At which share of Zn replaced by Cd does the lattice parameter a of Zn4TeSe2S (P-42m) reach 6.07 Å, within 0.02 Å? This is determined here through Stillinger-Weber calculations in LAMMPS. The runs were restricted to 0, 25, 50, 75 and 100 %, and no other settings can be evaluated.

At 50 %, the initial calculation yields 5.92 Å.

The value falls short of the target, and one run alone does not indicate the direction of change. A second run at 100 % yields 6.11 Å.

The results at 50 % and 100 % enclose the target. The next run, at 75 %, gives 6.02 Å.

Between 75 % and 100 %, two neighbouring settings, the result passes through the target of 6.07 Å. Neither setting, however, gives a value within the tolerance, so the search finds no match. The nearest value is 6.11 Å, obtained with 100 %. Interpolating linearly gives an estimate of about 89 % for the target.